Finding a crystal with the right band gap among crystals that contain aluminium

We have 15 crystals that contain aluminium and want the one whose band gap is 3.531 eV, within 0.100 eV. Each candidate gets its own LDA calculation in Elk 10.4.9, one after another. Before any of this, the structures had been relaxed with a different method, PBEsol.

We already know the mean atomic mass of all the candidates:

| candidate | structure | mean atomic mass (u) |
|---|---|---|
| LiAlAg2 | Heusler | 62.42 |
| AlBN2 | P-4m2 | 16.45 |
| Al2SbP | R3m | 51.67 |
| SrZrAl2O6 | P4/mmm | 32.88 |
| ScAl2As3 | P-6m2 | 53.95 |
| Al2SbP | P-4m2 | 51.67 |
| Al2Ru | P4/mmm | 51.68 |
| TiAl2Ru | F-43m | 50.73 |
| AlIr2W | P4/mmm | 148.82 |
| AlWS4 | Cmmm | 56.51 |
| AlB3N4 | P-43m | 14.43 |
| KAlSi | half-Heusler | 31.39 |
| AlCo3 | Cu3Au type | 50.95 |
| AlGaCo2 | Heusler | 53.64 |
| Al4Sb3P | P-43m | 63.02 |

Earlier results for crystals that contain aluminium show that a higher mean atomic mass mostly goes with a smaller band gap, and we use that to pick the next candidate. Our first pick is SrZrAl2O6. It comes out at 1.724 eV. We're below the target, so we pick AlB3N4, whose mean atomic mass of 14.43 u is lower. That gives 3.483 eV. That settles it: this crystal is the one we were looking for.